My aim in this section is to find the biaxial strain in the (001) plane at which SrSiO3 (cubic perovskite) attains a band gap of 3.72 eV, to within 0.01 eV. The calculations were done with rSCAN, using GPAW. Calculations are available only at the following settings: -1.5, -1, -0.5 and 0 %.

At 0 %, the starting point, the result is 3.66 eV. I began at one end of the range of settings, and the result there was too low. All remaining candidates lie on the opposite side, so the second run uses -0.5 %. It gives 3.72 eV. This lies within the tolerance of the target, so I end the search here, after two runs.